The lattice parameter a across crystals of space group P422 and the choice of a candidate

The task is to identify, among 10 crystals of space group P422, a crystal whose lattice parameter a equals 5.5565 Å within 0.0700 Å. Calculations are performed with PBE in CP2K for one candidate at a time.

The following table lists the mean atomic mass of each candidate, which is already known.

| candidate | mean atomic mass (u) |
|---|---|
| Al8Cu2PtIr | 60.9 |
| HfWTe8 | 138.3 |
| TaSbS8 | 55.9 |
| TaWTe8 | 138.6 |
| HfTi2GeO8 | 39.6 |
| NbSbTe8 | 123.5 |
| HfTi2RuO8 | 41.9 |
| TiWTe8 | 125.3 |
| ZrWTe8 | 129.6 |
| WSnTe8 | 132.3 |

Earlier results for crystals of space group P422 show that those with a higher mean atomic mass mostly also have a larger lattice parameter a, and this guides the choice of the next candidate.

As the first candidate we take TaWTe8. Its lattice parameter a comes out at 6.6805 Å. The result is above the target, so we continue with Al8Cu2PtIr, a candidate with a lower mean atomic mass (60.9 u), and obtain 6.1165 Å. This is too high, so the next candidate should have a lower mean atomic mass. We choose HfTi2GeO8, whose mean atomic mass is 39.6 u, and obtain 5.0029 Å. The straight line through the last two results hits the target near 50.2 u in mean atomic mass. Of the crystals left, TaSbS8 is nearest, with 55.9 u. It comes out at 5.6054 Å. With this value inside the tolerance, the crystal sought has been found, and the search ends after four runs.